## Search for a target effective hole mass among crystals of three elements

From a set of 11 crystals of three elements, a crystal with an effective hole mass of 2.96 mₑ, within 0.10 mₑ, is to be found. For this, mBJ calculations in VASP are carried out on one candidate after another. Structural relaxation had been performed separately, with PBEsol, before the values reported here were computed. For each candidate, the band gap has already been calculated. The values are as follows.

<table>
<tr><th>candidate</th><th>band gap (eV)</th></tr>
<tr><td>NaCrO2 (C2/m)</td><td>3.6</td></tr>
<tr><td>SiSn3O8 (C2/m)</td><td>2.8</td></tr>
<tr><td>Ca4Te3Se (Pm-3m)</td><td>2.2</td></tr>
<tr><td>ZrGe3O8 (C2/m)</td><td>3.7</td></tr>
<tr><td>TiHgO3 (R-3c)</td><td>2.7</td></tr>
<tr><td>PbTe2O5 (P2_1/c)</td><td>3.4</td></tr>
<tr><td>Au2BiS3 (P2_1/c)</td><td>0.8</td></tr>
<tr><td>Ca2PI (R-3m)</td><td>2.2</td></tr>
<tr><td>SiCO4 (Cmmm)</td><td>3.3</td></tr>
<tr><td>Zr3SiO8 (C2/m)</td><td>3.5</td></tr>
<tr><td>Zn3HgS4 (Cm)</td><td>2.5</td></tr>
</table>

Among crystals of three elements, earlier results indicate that a larger band gap mostly goes with a larger effective hole mass. The search uses this as a guide. For PbTe2O5, the first candidate, the result is 1.84 mₑ. The result lies below the target. Moving to a larger band gap, the next candidate is NaCrO2 (3.6 eV), which gives 2.92 mₑ. This lies within the tolerance, and the crystal is accordingly the one being looked for.